At which share of Ga replaced by B does the density of GaN (zinc blende) reach 5.4 g/cm³, to within 0.1 g/cm³? We answer this with PBEsol calculations in VASP. Keep in mind that runs can be done only at 0, 25, 50, 75 and 100 %.

The search begins with a run at 0 %, which gives 6.1 g/cm³.

An extreme setting was used first, and the result was too high. The remaining candidates all lie on one side of it. Next is 50 %, with a result of 5.4 g/cm³. The result lies within the tolerance, and the search is done after two runs.